There are 9 crystals that contain zirconium to choose from, and the goal is an effective hole mass of 0.642 mₑ within 0.020 mₑ. Candidates are calculated in turn with PBE+D3(BJ) in GPAW 26.7.0.

Earlier calculations already provide the minimum direct gap of all candidates:

```
candidate   structure  minimum direct gap (eV)
Zr3SeS5          P3m1                      1.0
ZrHfS4          P-3m1                      1.4
ZrHf3Se4S4       P3m1                      0.6
ZrS2           P6_3mc                      1.4
ZrHfSe2S2          Cm                      0.5
ZrHfSeS3           Pm                      0.8
ZrHfN2Cl2        C2/m                      2.3
ZrIN             Pmmn                      1.2
Zr2Hf3S10        C2/m                      0.9
```

For crystals that contain zirconium, earlier results link a larger minimum direct gap to a larger effective hole mass in most cases. This is used to pick the next candidate.

The first candidate is ZrHfN2Cl2, with an effective hole mass of 0.949 mₑ.

Too high. The next candidate is ZrHfS4, whose minimum direct gap is smaller at 1.4 eV, and it gives 0.636 mₑ.

With this result inside the tolerance, the search is complete after two runs.